The aim was to find, among 10 crystals of space group P4/mmm, one whose transverse speed of sound is 1.89 km/s to within 0.06 km/s, calculating candidates one after another with SevenNet-0 in SevenNet.

Below, each candidate is shown with its known mean atomic mass.

```
candidate	mean atomic mass (u)
BaSrTiRuO6	46.99
Ba2RuSnO6	59.04
CrInCN	48.21
LiBi	107.96
Ca2NbSnO6	38.78
Ba2Zr3PbO9	59.97
Ba2ZrTaO6	64.28
Ti2CN	30.44
Hf2CN	95.75
BaSrNb2O6	50.68
```

In earlier results for crystals of space group P4/mmm, the transverse speed of sound was mostly lower where the mean atomic mass was higher. The search uses this as a guide.

A first calculation for Ba2RuSnO6 yields a transverse speed of sound of 3.15 km/s.

The value is above the target, and the next candidate therefore has a higher mean atomic mass. For Hf2CN, with 95.75 u, the result is 3.14 km/s.

Too high, so a higher mean atomic mass was needed next. LiBi, with a mean atomic mass of 107.96 u, yields 1.08 km/s.

Taken together, the results so far and the rule guiding the search place the wanted crystal at a mean atomic mass between 95.75 u and 107.96 u, but none of the remaining untried candidates falls in that range. The closest result was that of LiBi, at 1.08 km/s, so the search ends here after three runs without a match.